Runs with PBEsol in VASP are used to find the biaxial strain in the (001) plane at which HfNbNO3 (P2_1) reaches a density of 8.45 g/cm³. A deviation of up to 0.01 g/cm³ is accepted. Calculations are available only at -1.5, -1, -0.5 and 0 %.

At 0 %, the first run gives 8.40 g/cm³. A result that is too low calls for a change of setting. The change is chosen because stretching a crystal usually lowers its density. −1 % is taken next. It yields 8.50 g/cm³.

The last two runs define a straight line. It meets the target at about −0.50 %. The next run is at −0.5 %, the nearest available setting, and gives 8.45 g/cm³. The result matches the target of 8.45 g/cm³ within the tolerance. No further run is needed.